The biaxial strain in the (100) plane at which Bi4Te3S3 (Cm) reaches a target mean nearest-neighbour distance

We ask at which biaxial strain in the (100) plane the mean nearest-neighbour distance of Bi4Te3S3 (Cm) reaches 2.9313 Å, within 0.0006 Å. We answer this with PBE+D3(BJ) calculations in VASP 6.6.1. Calculations are available only at 0, +0.8, +1.6 and +2.4 %.

At 0 %, the first calculation yields 2.9260 Å.

The current result is too low. It is known that stretching a crystal usually moves its atoms apart. This points to +0.8 %, which yields 2.9313 Å.

This is within the tolerance, so no further run is needed.